# Identifying a crystal with a given band gap among crystals that contain cadmium

The task is to find, among 9 crystals that contain cadmium, a crystal whose band gap is 1.1 eV, within 0.1 eV. Each candidate is calculated in turn with PBE as implemented in GPAW. Each candidate's mean atomic mass is available beforehand and is shown below.

| candidate | structure | mean atomic mass (u) |
|---|---|---|
| MgZn6CdO8 | Imm2 | 41.06 |
| CdNiAg3Se4 | P-43m | 90.07 |
| AlIn3Cd2O8 | R-3m | 51.73 |
| ZnAl4CdO8 | F-43m | 29.55 |
| MgCdS2 | R3m | 50.21 |
| Sr2GaCdBi4 | I-4m2 | 149.16 |
| Cd2Hg2TeSeS2 | Pm | 112.09 |
| Zn4CdTe4Se | P4mm | 96.33 |
| BaCd2AsP | P4mm | 93.61 |

In crystals that contain cadmium, as earlier results show, those with a higher mean atomic mass mostly have a smaller band gap. The search is directed accordingly. Starting with Sr2GaCdBi4, we obtain a band gap of 0.0 eV. This is too low, so a crystal with a lower mean atomic mass comes next: Cd2Hg2TeSeS2, whose mean atomic mass is 112.09 u. It gives 0.0 eV. The value falls short of the target, so we turn to a lower mean atomic mass and calculate CdNiAg3Se4 (90.07 u), which yields 0.0 eV. Since the result is too low, the next candidate should have a lower mean atomic mass. We choose AlIn3Cd2O8, with 51.73 u, and obtain 1.1 eV. With this result, the crystal sought has been found, after four runs in total.